Which of the crystals of space group P-3m1 meets the volume per atom requirement

Among 12 crystals of space group P-3m1, the task is to find one with a volume per atom of 14.27 Å³, within 0.90 Å³. The volume per atom is calculated with PET-MAD-S 1.6+D3(BJ) in UPET 0.3.1, one candidate at a time.

The known mean atomic mass of all candidates is listed below.

\begin{tabular}{lr}
\hline
candidate & mean atomic mass (u) \\
\hline
CdI2 & 122.07 \\
Y2InN3 & 55.78 \\
Mg2GeO4 & 26.46 \\
Ga2TeSe & 86.50 \\
ZrP2H2O6 & 22.83 \\
MoSeS & 68.99 \\
PtSn3S8 & 67.31 \\
BeSe & 43.99 \\
Ca2PbF6 & 44.59 \\
WMoS4 & 68.01 \\
Hf5Se4S6 & 93.38 \\
CaPb3I8 & 139.74 \\
\hline
\end{tabular}

In earlier results for crystals of space group P-3m1, the mean atomic mass and the volume per atom mostly rise together, so that a higher mean atomic mass tends to mean a larger volume per atom. The candidates are picked with this in mind. The first candidate is MoSeS, and its volume per atom comes out at 19.25 Å³. The result is above the target. We therefore move to a crystal with a lower mean atomic mass, namely Ca2PbF6 (44.59 u), which gives 14.66 Å³. The result lies within the tolerance, which makes this the crystal the search set out to find.